### Search over thickness of a film with (11-20) faces for a specified mean nearest-neighbour distance of NaGeN (P6_3mc)

Target for this series: a mean nearest-neighbour distance of 2.086 Å for NaGeN (P6_3mc), within 0.002 Å, by adjusting the thickness of a film with (11-20) faces. Calculations are done with PBE in GPAW 26.7.0. Calculations could be carried out only at the following settings: 4.7, 6.2, 7.8 and 9.3 Å.

Starting at 6.2 Å, the calculation yielded 2.038 Å. As the value is too low and the direction is not yet known, a second point was calculated at 4.7 Å. The result was 2.027 Å.

That step increased the distance to the target. The search was therefore continued on the other side, at 9.3 Å, giving 2.092 Å. With the target between the values at 6.2 Å and 9.3 Å, the intermediate setting 7.8 Å was tried. It gave 2.086 Å. The target is thus met within the tolerance, and the search concludes.